The aim is to find, among 15 crystals of space group Immm, a crystal whose volume per atom is 24.8 Å³ to within 0.6 Å³. Candidates were calculated one after another using PBE in VASP.

Each candidate is listed below together with its known mean atomic mass.

```
candidate  mean atomic mass (u)
HfC5                      39.76
SnH2                      40.24
AgAu2                    167.27
CrMo2Si6                  45.82
Lu2AlSb2                 124.09
Si4N                      25.27
Fe                        55.84
In2Ge2O3                  60.41
MgReP3                    60.69
Cu                        63.55
OsTe                     158.91
Mg2GeN                    33.81
MgCd2Te3                 105.32
MgH2                       8.77
PrScO                     67.29
```

For crystals of space group Immm, earlier results indicate that the volume per atom is mostly larger where the mean atomic mass is higher. The choice of candidates follows this tendency.

The first candidate is MgCd2Te3, whose volume per atom comes out as 32.8 Å³.

The value lies above the target. CrMo2Si6, whose mean atomic mass is lower at 45.82 u, is therefore calculated next and gives 13.1 Å³.

Linear estimate from the last two points: target at a mean atomic mass of about 81.16 u. Closest remaining candidate: PrScO, at 67.29 u. Result: 24.2 Å³.

Since the value is within the tolerance, this crystal is identified as the one sought, and no further candidates need to be examined.